The question here is which of 11 crystals that contain rhodium has a volume per atom of 13.603 Å³, within 0.070 Å³. We calculate the volume per atom one candidate at a time with PET-MAD-S 1.6 in UPET 0.3.1.

We don't have to calculate the mean atomic mass. It is already known for all candidates:

| candidate | mean atomic mass (u) |
|---|---|
| Rh3Ru7 (P3m1) | 102 |
| ScRh6Se2C2 (Pm) | 77 |
| RhF3 (R-3c) | 40 |
| Cu2AgRh (Heusler) | 84 |
| InRh (CsCl type) | 109 |
| PdRh (R-3m) | 105 |
| RhIrMo6 (Pm-3) | 109 |
| RhRu (WC type) | 102 |
| TiRh (WC type) | 75 |
| Pt5Rh (P4/mmm) | 180 |
| PtRhRu2 (P4mm) | 125 |

To choose the next candidate, we lean on earlier results for crystals that contain rhodium, which show that those with a higher mean atomic mass mostly have a larger volume per atom.

We begin with PdRh. The calculation gives 14.310 Å³. Too high. Cu2AgRh, whose mean atomic mass is 84 u, is lower in mean atomic mass and gives 13.478 Å³. As the result falls short of the target, Rh3Ru7, with a higher mean atomic mass of 102 u, is calculated next and gives 13.579 Å³. That settles it: this is the crystal we were looking for, found after three runs.